We search 14 crystals of space group Pm for one with a band gap of 1.191 eV, allowing 0.100 eV either way. Each candidate is calculated on its own, with revTPSS in VASP 6.6.1. Before these calculations, the crystal structures had been relaxed with a different method, LDA.

We already have the mean atomic mass for all candidates, as listed here:

```json
[
  {"candidate": "TaSbO5", "mean atomic mass (u)": 54.67},
  {"candidate": "SiPb2N4", "mean atomic mass (u)": 71.22},
  {"candidate": "BaCaZr2O6", "mean atomic mass (u)": 45.59},
  {"candidate": "MgZnCd4Se3S3", "mean atomic mass (u)": 72.70},
  {"candidate": "TaNbO5", "mean atomic mass (u)": 50.55},
  {"candidate": "TaVO5", "mean atomic mass (u)": 44.56},
  {"candidate": "SiC2N4", "mean atomic mass (u)": 15.45},
  {"candidate": "MgZnCd4S6", "mean atomic mass (u)": 60.97},
  {"candidate": "MgCdSn2O4", "mean atomic mass (u)": 54.77},
  {"candidate": "Ni2PdPtGe4", "mean atomic mass (u)": 88.68},
  {"candidate": "BaZr2PbO6", "mean atomic mass (u)": 62.30},
  {"candidate": "CdCuSn2O4", "mean atomic mass (u)": 59.67},
  {"candidate": "MgZnCd4Se6", "mean atomic mass (u)": 84.43},
  {"candidate": "Ge2SiN4", "mean atomic mass (u)": 32.77}
]
```

To choose well, we use what earlier results show for crystals of space group Pm, namely that a higher mean atomic mass mostly comes with a smaller band gap.

First we calculate TaNbO5 and get a band gap of 1.907 eV.

Since the result is too high, the next candidate should have a higher mean atomic mass. We take BaZr2PbO6 (62.30 u) and get 3.422 eV.

BaZr2PbO6 moved us away from the target, which the rule of thumb did not predict. This shows that the mean atomic mass is only part of the story. We continue the search. We are above the target, which points to a higher mean atomic mass. The next candidate is Ni2PdPtGe4, with a mean atomic mass of 88.68 u, and it gives 0.000 eV.

With a straight line through the last two results, the target should be at a mean atomic mass of about 79.50 u. Nearest to that among the rest is MgZnCd4Se6, at 84.43 u, which gives 1.188 eV.

We have found our crystal, so the search is finished.